Tuning the density of SiS2 (I-42d) by pressure

Runs with r2SCAN in the unnamed plane-wave code are used to find the pressure at which SiS2 (I-42d) reaches a density of 2.278 g/cm³. A deviation of up to 0.020 g/cm³ is accepted. The runs are limited to 0, 1.5, 3 and 6 GPa.

The first run, at 6 GPa, gives 2.664 g/cm³. The current value is too high. The next setting follows from physics, because pressure raises the density. We choose 1.5 GPa. It yields 2.395 g/cm³. A linear estimate from the last two runs points to about −0.5 GPa. We run at 0 GPa, the closest setting available. The result is 2.283 g/cm³. This is close enough to the target of 2.278 g/cm³. The search is complete.

The following table collects every run, in order of execution.

\begin{tabular}{lr}
\hline
pressure (GPa) & density (g/cm³) \\
\hline
6 & 2.664 \\
1.5 & 2.395 \\
0 & 2.283 \\
\hline
\end{tabular}